Mean nearest-neighbour distance of ZrNb2O6 (Immm) as a function of biaxial strain in the (001) plane

Here the mean nearest-neighbour distance of ZrNb2O6 (Immm) should come out at 2.1528 Å, within 0.0010 Å. The unknown is the biaxial strain in the (001) plane. We search for it with PBE runs in GPAW 26.7.0. Calculations can be run at -2.25, -1.5, -0.75 and 0 %, and at no other setting.

A first calculation at 0 % gives 2.1628 Å.

The result so far is too high. Physics gives a guide here: stretching a crystal usually moves its atoms apart. Following it, we choose -1.5 % and obtain 2.1530 Å. This is within the tolerance, so the search ends.